Tuning the minimum direct gap of YSc2In3N6 (C2/m) by biaxial strain in the (010) plane

This run series determines the biaxial strain in the (010) plane at which the minimum direct gap of YSc2In3N6 (C2/m) reaches 1.952 eV, within 0.007 eV. Each run is a PBEsol calculation in VASP. Only the settings 0, +0.5, +1 and +1.5 % are available for runs.

The first run is at 0 %. It gives 2.048 eV.

The first run used the setting at one end of the range, and its value is too high. Only settings on one side of it remain. The next run uses +1 %. It gives 1.952 eV.

The result is close enough to the target. The search finishes after two runs.